A target maximum zone-centre phonon frequency without LO shift in crystals that contain nitrogen

Here's the question. We have 10 crystals that contain nitrogen. Which one has a maximum zone-centre phonon frequency without LO shift of 565.78 cm⁻¹, within 20.00 cm⁻¹? We calculate the maximum zone-centre phonon frequency without LO shift with CHGNet 0.3.0 in the chgnet package, one candidate at a time. The table below shows the mean nearest-neighbour distance for each candidate. We have these from earlier calculations.

| candidate | structure | mean nearest-neighbour distance (Å) |
|---|---|---|
| NbPbNO2 | P4/mmm | 2.2178 |
| VPbNO2 | P4/mmm | 2.1011 |
| GaAl3N4 | P-4m2 | 1.9120 |
| Ga3As2N | I-4m2 | 2.2712 |
| NbN | WC type | 2.2473 |
| ZrN | rock salt | 2.3074 |
| VN | rock salt | 2.0632 |
| TiTaN2 | P4/mmm | 2.1583 |
| Ga2InN3 | I-4m2 | 2.0070 |
| MgSiN2 | I-42d | 1.8503 |

We look at earlier results for crystals that contain nitrogen. Those with a larger mean nearest-neighbour distance mostly show a lower maximum zone-centre phonon frequency without LO shift. So we choose with that in mind.

We start with VPbNO2. Its maximum zone-centre phonon frequency without LO shift comes out at 438.40 cm⁻¹. The value is too low, so we move to a smaller mean nearest-neighbour distance. We take Ga2InN3 (2.0070 Å) and get 558.41 cm⁻¹. This crystal fits. The search ends here.